Matching a wanted band gap within a set of crystals that contain barium

Which of these 10 crystals that contain barium has a band gap of 1.0 eV, within 0.1 eV? To find out, we calculate the band gap candidate by candidate, with PBEsol in VASP 6.6.1. Before starting, it helps to recall the formation energy of the candidates, known from earlier calculations:

| candidate | structure | formation energy (eV/atom) |
|---|---|---|
| BaSrZrSnO6 | P4_2/mmc | -2.88 |
| BaMoS4 | I4_1/a | -0.99 |
| Ba2ZrHfAg4O8 | P-1 | -2.03 |
| Ba3SeS2 | P-3m1 | -2.12 |
| BaInAs | I4_1md | -0.66 |
| Ba3HfTi2O9 | P-3m1 | -3.31 |
| BaTiSO2 | P4/mmm | -2.47 |
| BaHfCoO4 | I4mm | -2.43 |
| Ba2AuP | Heusler | -0.89 |
| BaSrRu2O6 | Fm-3m | -1.88 |

In earlier results for crystals that contain barium, crystals whose formation energy is higher mostly have a band gap that is smaller. This gives us a reasonable order in which to try the candidates. The calculation for BaSrZrSnO6 comes first and gives 3.5 eV. The result is above the target. We therefore choose a candidate with a higher formation energy, namely BaMoS4 at -0.99 eV/atom, and obtain 1.0 eV. This crystal is the one we were looking for, so the search ends here.